Aim: find the strain along [001] under uniaxial stress at which Al5Ni2CuRu2 (P2/m) has a density of 6.608 g/cm³, within 0.006 g/cm³, using PET-OMat-S in UPET. Settings are limited to -2.4, -1.2, 0, +1.2 and +2.4 %.

At 0 %, the first run gives 6.670 g/cm³. Because stretching a crystal usually lowers its density, a value that is too high points to +2.4 % as the next setting. It gives 6.607 g/cm³. This is within tolerance of the target, so the search ends.